## Finding the strain along [0001] under uniaxial stress that gives In2Fe4Co (R-3m) a chosen mean nearest-neighbour distance

This part searches for a value of the strain along [0001] under uniaxial stress that brings the mean nearest-neighbour distance of In2Fe4Co (R-3m) to 2.4576 Å. Results within 0.0010 Å count as a match. The method is PBEsol, and the program is VASP. Results can be computed for -1.5, -0.75, 0, +0.75 and +1.5 %, but not for any other setting.

The first calculation is at +0.75 %. The result is 2.4546 Å. So far the result is too low. Since stretching a crystal usually moves its atoms apart, the next setting should be +1.5 %. The run with +1.5 % gives 2.4571 Å. This value is close enough to 2.4576 Å. No further runs are needed.